### Target minimum direct gap among crystals of space group P2_1/m

Among 8 crystals of space group P2_1/m, one with a minimum direct gap of 0.940 eV, within 0.050 eV, was sought. Each candidate was calculated in turn with PBE in VASP. Before these calculations, the structures had been relaxed with PBEsol. The mean atomic mass of each candidate was already known and is listed below.

| candidate | mean atomic mass (u) |
|---|---|
| AlBiS3 | 66.4 |
| ZrHfSe4 | 97.6 |
| ZrHfO4 | 55.6 |
| HfSi2N4 | 41.5 |
| ZrHfS4 | 66.3 |
| InBiS3 | 84.0 |
| CdPbO2 | 87.9 |
| Ag2CO3 | 46.0 |

Earlier results for crystals of space group P2_1/m showed that those with a higher mean atomic mass mostly had a smaller minimum direct gap. This guided the choice of candidates. First, Ag2CO3 was calculated: 1.245 eV. This was too high, so a crystal with a higher mean atomic mass came next: ZrHfS4, whose mean atomic mass was 66.3 u. It gave 0.941 eV. The crystal sought had been found, after two runs.